Our task is to find a crystal. It should have a density of 10.501 g/cm³, within 0.300 g/cm³. The candidates are 9 crystals that contain copper, and we calculate them one by one with MACE-MPA-0 in MACE 0.3.16.

Each candidate has a known mean atomic mass. The following table lists them.

| candidate | structure | mean atomic mass (u) |
|---|---|---|
| CuPd2 | I4/mmm | 92.13 |
| Al2CuIr | Heusler | 77.43 |
| V7Cu | Im-3m | 52.52 |
| PdCu3N | Pm-3m | 62.21 |
| AlCu | Pmmn | 45.26 |
| CoCuAgIr | P3m1 | 105.64 |
| MnCo2Ni2CuPt2 | P4/mmm | 92.99 |
| LiCuO | Cmme | 28.83 |
| Al5Cu | P2/m | 33.08 |

Here is a useful pattern from earlier results. Among crystals that contain copper, the density is mostly higher when the mean atomic mass is higher. This guides the search. The search starts at Al5Cu. There the density is 3.534 g/cm³. The result is below what we want. We turn to CuPd2, which has a higher mean atomic mass of 92.13 u. Its calculation gives 10.633 g/cm³. That is a match. The crystal meets the target of 10.501 g/cm³, and the search ends after two runs.